### The electron affinity of sheets that contain selenium: a search for a target value

The task is to find, among 12 sheets that contain selenium, a crystal with an electron affinity of 3.365 eV, give or take 0.050 eV. Calculations with PBE0@PBE, carried out in GPAW 26.7.0, are made for one candidate after another. The structures used here were not relaxed with the same method but had been relaxed beforehand with PBE+D3(BJ). The band gap of every candidate is already known from earlier calculations, as the following table shows.

```
candidate                               form  band gap (eV)
HfSe2                               4 layers           1.78
Zr3Se2S4                            2 layers           2.16
Ga5In3Se8                       single layer           3.19
Sb2Se3      turned 180°, Se over a deeper Se           0.94
WSeS                            single layer           3.00
MoSe2                               2 layers           2.27
WSe2                                3 layers           2.17
Ga3TeSe2                        single layer           3.19
ZrHf2Se4S2                          2 layers           1.93
HfSeS                  turned 180°, S over S           2.13
WMoSe4                              4 layers           2.03
Ga4TeSe2S                           2 layers           2.75
```

Among sheets that contain selenium, a larger band gap has mostly gone together with a smaller electron affinity in earlier results, and the search uses this to decide which candidate to try.

We start with Zr3Se2S4, for which the calculation gives 4.585 eV. Since the value lies above the target, we turn to a crystal with a larger band gap, namely Ga3TeSe2 with 3.19 eV, and obtain 3.211 eV. A straight line through the last two results puts the target at a band gap of about 3.07 eV. Of the candidates left, WSeS comes nearest, at 3.00 eV, and it gives 2.915 eV. The result for WSeS moved away from the target, against the rule of thumb, so the band gap is clearly not all that counts. The search continues nonetheless. Because the last value is too low, the next candidate should have a smaller band gap. Ga4TeSe2S, at 2.75 eV, is chosen and yields 3.256 eV. Because the last value is too low, the next candidate should have a smaller band gap. MoSe2, at 2.27 eV, is chosen and yields 3.335 eV. With that, the search is over, since this crystal matches the target within the tolerance after five runs.